**Finding the strain along [010] under uniaxial stress at which GeSn3O8 (C2/m) reaches a target band gap**

We look for the strain along [010] under uniaxial stress at which GeSn3O8 (C2/m) has a band gap of 3.623 eV. A difference of 0.010 eV is allowed. The runs use PBE0@PBE in GPAW. We did not relax the structures again. They had been relaxed with PBEsol before. The choice is limited to -2.4, -1.6, -0.8 and 0 %. A run at a setting in between is not possible.

The first run, at 0 %, gives 3.421 eV. The first run used the setting at one end of the range, and its result was too low. Only settings on one side remain. The next run uses -0.8 % and gives 3.487 eV. We draw a straight line through the last two results. It meets the target near -2.45 %. We run at -2.4 %, the closest setting, and get 3.619 eV. That is within the tolerance, so the search stops here.